Using PW91 in GPAW 26.7.0, candidates from 9 crystals that contain mercury are calculated in turn to find a mean nearest-neighbour distance of 2.5935 Å, within 0.0100 Å. Candidates with their known mean atomic mass:

| candidate | structure | mean atomic mass (u) |
|---|---|---|
| Hg4TeSeS2 | P3m1 | 134 |
| ZnHgSiTe4 | I-4 | 115 |
| HgO | wurtzite | 108 |
| Mg3HgSeS3 | P3m1 | 56 |
| CdHgTeSe | Pmm2 | 130 |
| HgS | wurtzite | 116 |
| Hg2SeS | P-4m2 | 128 |
| Cu2HgSiTe4 | I-42m | 108 |
| HgTe | CsCl type | 164 |

Among crystals that contain mercury, a higher mean atomic mass has mostly gone with a larger mean nearest-neighbour distance in earlier results, so that guides which candidate to try. HgTe is calculated first and gives 3.2960 Å. That is too high, so the next candidate should have a lower mean atomic mass: HgO, with 108 u, which gives 2.2731 Å. Following a straight line through the last two results, a mean atomic mass of about 126 u should fit. Hg2SeS, with 128 u, is the nearest remaining and gives 2.6360 Å. The value lies above the target. A lower mean atomic mass is called for, and HgS, at 116 u, gives 2.5964 Å. Found after four runs: this crystal is within the tolerance of the target value.